Among 8 crystals of space group Pbcn, we look for an electronic permittivity of 3.47, allowing a tolerance of 0.10. The electronic permittivity is computed with PBE in VASP, one candidate at a time. The band gap of each candidate is known from earlier calculations and is listed in the following table.

```
candidate  band gap (eV)
Y2O3                 4.3
Ga2O3                2.1
ZrO2                 4.2
MgH2                 3.6
MgF2                 7.0
ZnF2                 3.5
TiO2                 2.6
SiO2                 5.3
```

Among crystals of space group Pbcn, a larger band gap has mostly gone together with a lower electronic permittivity in earlier results, and the choice of candidates is guided by this.

The search begins with MgF2. Its electronic permittivity is 1.99.

With the result below the target, we continue with SiO2, whose band gap is smaller at 5.3 eV. It gives 3.54.

The search thus ends with this crystal, which meets the target within the tolerance.